Here we look for a biaxial strain in the (110) plane that brings the strain normal to the plane of Sr2ZrTiO6 (I4/m) to -1.11 %. The tolerance is 0.20 %. The runs use rigid-ion Morse in LAMMPS. Pick from -3, -1.5, +1.5 and +3 %. Those are the only settings we can run.

First run: at -1.5 %, we get 1.26 %.

The last value was too high. Since a crystal that is stretched in a plane usually gets thinner across it, the right move is toward +3 %. The result there is -2.09 %.

Draw a straight line through the last two results. It hits the target near +1.7 %. We run at +1.5 %, the closest setting we have, and get -1.10 %.

The search ends here, after three runs, since this result meets the target within the tolerance.